### Matching a target mean nearest-neighbour distance across crystals of space group C2/m

This page follows a search among 9 crystals of space group C2/m for a mean nearest-neighbour distance of 2.677 Å, within 0.030 Å. Each candidate gets its own PET-MAD-S 1.6 calculation in UPET. We start from the mean atomic mass, already known for all candidates:

| candidate | mean atomic mass (u) |
|---|---|
| TiMo2SnS8 | 51 |
| HfWSi4 | 79 |
| TiTa2NbC4 | 69 |
| Li3In2Bi2 | 95 |
| Zr5SiN6 | 47 |
| Sc2Si2O7 | 23 |
| Sc4Te3Se | 80 |
| Na6ZnCd2 | 48 |
| Sc5GaN6 | 32 |

We choose candidates using a trend from earlier results for crystals of space group C2/m: where the mean atomic mass is higher, the mean nearest-neighbour distance is mostly larger.

1. For Zr5SiN6, the first candidate, we get 2.137 Å.
2. Too low, so we pick HfWSi4, with a higher mean atomic mass of 79 u, and get 2.629 Å.
3. From the last two points, a straight line gave about 82 u for the mean atomic mass at the target. Sc4Te3Se, with 80 u, was nearest among those left and gave 2.824 Å.

The search ends here without a match. The results so far and the search rule place the wanted crystal at a mean atomic mass between 79 u and 80 u, but none of the untried candidates falls in that range. The closest result is that of HfWSi4, at 2.629 Å.